The lattice parameter a of CdO (zinc blende) depends on the share of O replaced by S. We seek the setting that gives 5.14 Å, within 0.04 Å, using calculations with PBE+D3(BJ) in SIESTA 5.4.2. The search is restricted to the settings at which runs can be performed, namely 0, 25, 75 and 100 %.

At 25 %, the initial run gives 5.30 Å.

The value exceeds the target, but one run does not tell us which way to proceed. We therefore try 100 %, which gives 5.87 Å.

Drawing a straight line through the two most recent points, we expect the target at roughly 4 %. The closest setting we can use is 0 %. It gives 5.12 Å.

The result is within the tolerance, so the target of 5.14 Å is met and no further runs are needed.